The search covers 10 crystals that contain phosphorus. Sought: a mean nearest-neighbour distance of 2.186 Å within 0.020 Å, calculated with PET-OMat-S in UPET 0.3.1, one candidate per run.

The mean atomic mass is already known for each candidate:

```json
[
  {"candidate": "Sn4P3", "structure": "R-3m", "mean atomic mass (u)": 81.11},
  {"candidate": "Al2Ga2PN3", "structure": "I-42m", "mean atomic mass (u)": 33.30},
  {"candidate": "In4CdP4S", "structure": "R3m", "mean atomic mass (u)": 72.76},
  {"candidate": "Li4Fe4SbAsP2", "structure": "I4mm", "mean atomic mass (u)": 42.48},
  {"candidate": "AlGa2TlP4", "structure": "Pm", "mean atomic mass (u)": 61.84},
  {"candidate": "Al2PN", "structure": "P3m1", "mean atomic mass (u)": 24.74},
  {"candidate": "B2SbP", "structure": "P-4m2", "mean atomic mass (u)": 43.59},
  {"candidate": "B3AsP2", "structure": "Pmm2", "mean atomic mass (u)": 28.22},
  {"candidate": "KMnP", "structure": "P4/nmm", "mean atomic mass (u)": 41.67},
  {"candidate": "In2B2AsP3", "structure": "Pmm2", "mean atomic mass (u)": 52.39}
]
```

Among crystals that contain phosphorus, those with a higher mean atomic mass have mostly had a larger mean nearest-neighbour distance in earlier results. The choice follows this trend. First run on Al2PN: 2.037 Å. Since the value is below the target, Al2Ga2PN3 follows, with its higher mean atomic mass of 33.30 u. It gives 2.013 Å. Contrary to the expected trend, Al2Ga2PN3 ends up further from the target. The mean atomic mass does not account for everything. Being below the target, this result points to a crystal with a higher mean atomic mass. B2SbP, whose mean atomic mass is 43.59 u, gives 2.082 Å. A straight line through the last two results puts the target at a mean atomic mass of about 59.10 u. Nearest among those left: AlGa2TlP4 (61.84 u), giving 2.408 Å. The last two results, joined by a straight line, place the target near a mean atomic mass of 49.41 u. Of the remaining candidates, In2B2AsP3 (52.39 u) is closest. Result 2.185 Å. This crystal is the one sought. Search complete.